This search looked for the biaxial strain in the (0001) plane at which Cu2Ir (CdI2 type) had a mean nearest-neighbour distance of 2.5467 Å, within 0.0030 Å. All runs used CHGNet 0.3.0 in the chgnet package. The available settings were -4.5, -3, -1.5 and 0 %, and no runs were made at other values.

A first run was made at 0 %. It gave 2.6052 Å. The next setting followed from physics: stretching a crystal usually moves its atoms apart. As the value was too high, we ran -1.5 %, which gave 2.6032 Å. Since the last step had not gone far enough, the next run was at -3 %. The result was 2.5859 Å. That moved toward the target without reaching it, and we continued to -4.5 %, which gave 2.5459 Å. With this result inside the tolerance, the search was complete after four runs.